This search asks at which pressure Sn2TeS (P4/mmm) reaches a lattice parameter c of 6.15 Å, within 0.01 Å. The unnamed code with r2SCAN supplies the values. Only the settings 0, 0.5, 1 and 2 GPa are available for a run, and the search stays within them.

At 0.5 GPa, the first calculation yields 6.13 Å. The current result is too low. Since pressure usually shortens the lattice parameters, the next run moves to 0 GPa, which gives 6.15 Å. This meets the target of 6.15 Å within the tolerance, after two runs in total.